### Selecting from crystals that contain molybdenum by minimum direct gap

The target is a minimum direct gap of 3.966 eV, within 0.100 eV. The candidates are 15 crystals that contain molybdenum. Each run uses HSE06@PBE in GPAW on one candidate. Atomic positions and cells were relaxed beforehand with r2SCAN+rVV10. The candidates and their known mean atomic mass are listed below.

| candidate | structure | mean atomic mass (u) |
|---|---|---|
| W2MoS6 | P3m1 | 72.89 |
| W2Mo2Se7S | P3m1 | 95.37 |
| Mo4Te5S3 | Cm | 93.17 |
| WMo3Te8 | Pmm2 | 124.37 |
| Mo2Te3S | Cm | 101.13 |
| W2MoO6 | P3m1 | 62.18 |
| WMoTe4 | P-6m2 | 131.70 |
| WMoSe4 | P-6m2 | 99.28 |
| MoTe4Br | P-1 | 114.38 |
| W2Mo2TeSe7 | Cm | 103.33 |
| MoTe2 | R3m | 117.05 |
| WMoO6 | Pm | 46.97 |
| Hg2MoO4 | C2/c | 80.16 |
| WMo3O8 | Pmm2 | 49.97 |
| WMoO6 | Pmn2_1 | 46.97 |

The choice of candidates is guided by earlier results. For crystals that contain molybdenum, those with a higher mean atomic mass mostly have a smaller minimum direct gap.

WMoTe4 is calculated first. It gives 1.339 eV. This result is too low. A crystal with a lower mean atomic mass is therefore next. This is WMo3O8, with a mean atomic mass of 49.97 u. It gives 2.151 eV. The target is higher than this. A lower mean atomic mass is needed. WMoO6 (Pm), with 46.97 u, yields 4.049 eV. This value is close enough to the target. No further crystal is checked.